# Crystals of two elements: picking one by its band gap

Out of 11 crystals of two elements, we look for one with a band gap of 3.2 eV, within 0.1 eV, and compute the band gap one candidate at a time with rev-vdW-DF2 in Quantum ESPRESSO. Before these calculations, we relax the crystal structures with a different method, PBEsol.

We already know the mean atomic mass of every candidate, so we list it here:

| candidate | structure | mean atomic mass (u) |
|---|---|---|
| CdN2 | I4/mmm | 46.8 |
| ZrTi | P-3m1 | 69.5 |
| HfO2 | P2_1/c | 70.2 |
| CaIn2 | P6_3/mmc | 89.9 |
| CuI | wurtzite | 95.2 |
| NbW2 | CdI2 type | 153.5 |
| Si3N4 | Fd-3m | 20.0 |
| Rb2S | antifluorite | 67.7 |
| ZrAg | P4/nmm | 99.5 |
| ZnS | wurtzite | 48.7 |
| InP | rock salt | 72.9 |

Here the mean atomic mass helps us. For crystals of two elements, earlier results show that a higher mean atomic mass mostly means a smaller band gap, so we pick candidates accordingly.

We start with NbW2, and its band gap comes out at 0.0 eV. Since we're below the target, we try InP, with its lower mean atomic mass of 72.9 u. It gives 0.0 eV. That is too low, so we pick a crystal with a lower mean atomic mass: Si3N4, at 20.0 u, which gives 3.4 eV. Too high. We move to a higher mean atomic mass and take CdN2, whose mean atomic mass is 46.8 u. It gives 3.2 eV. That matches what we want, so this crystal is our answer.